The question was at which pressure the band gap of Al2Ga3Sb2As3 (I-4m2) reached 0.45 eV, within 0.01 eV. It was answered with PBEsol calculations in SIESTA 5.4.2. Runs were available for 0, 1.5, 3 and 6 GPa, and only for these.

A first run was made at 1.5 GPa. It gave 0.39 eV. Too low so far. The direction could not be told from one run, so a run at 3 GPa was added, which gave 0.46 eV. That met the target: at 3 GPa, the result was 0.46 eV, after two runs in all. By interpolating between the runs, the setting for exactly 0.45 eV was estimated at about 2.79 GPa.